A search of crystals that contain potassium for a specified formation energy

From 11 crystals that contain potassium, a crystal is to be identified whose formation energy is −0.8703 eV/atom, within 0.0800 eV/atom. The formation energy is obtained one candidate at a time from PBEsol calculations in GPAW 26.7.0.

The values of volume per atom from earlier calculations are collected in the following table.

| candidate | structure | volume per atom (Å³) |
|---|---|---|
| KSnBi | P6_3mc | 37.54 |
| KNaBr2 | P-3m1 | 30.31 |
| K2ZnC2O6 | R-3m | 11.96 |
| KVSe2 | C2/c | 27.11 |
| RbKZn2F6 | Fm-3m | 13.58 |
| KYPb2O6 | I-42m | 14.17 |
| KFeTe2 | C2/c | 30.60 |
| KLi2Sb | Heusler | 22.59 |
| K6HS2Cl | C2 | 37.19 |
| KLaHfTiO6 | F-43m | 12.75 |
| KNa2BiF6 | Fm-3m | 20.57 |

The choice is guided by earlier results for crystals that contain potassium: where the volume per atom is larger, the formation energy is mostly higher as well.

The first candidate is KSnBi, whose formation energy comes out as −0.2687 eV/atom. The result lies above the target. The next choice is therefore KFeTe2, whose volume per atom of 30.60 Å³ is smaller. Its result is −0.4190 eV/atom. To lower the result, the search moves to a smaller volume per atom: KVSe2, with 27.11 Å³, gives −0.8719 eV/atom. As this agrees with the target value of −0.8703 eV/atom within the tolerance, this crystal is the one sought.